## Finding the biaxial strain in the (001) plane that gives Na4Ag4Te2SeS (I4mm) a set volume per atom

We calculate the volume per atom of Na4Ag4Te2SeS (I4mm) with PBEsol in VASP 6.6.1 at several values of the biaxial strain in the (001) plane until it equals 23.35 Å³ within 0.04 Å³. The search is restricted to the settings 0, +1.2, +2.4 and +3.6 %.

At 0 %: 22.51 Å³. Because stretching a crystal usually gives it more volume, a value that is too low calls for +2.4 %. Result: 23.08 Å³. Drawing a straight line through the last two results gives roughly +3.5 %. The closest setting, +3.6 %, yields 23.35 Å³. This matches 23.35 Å³ within the tolerance. The search ends after three runs.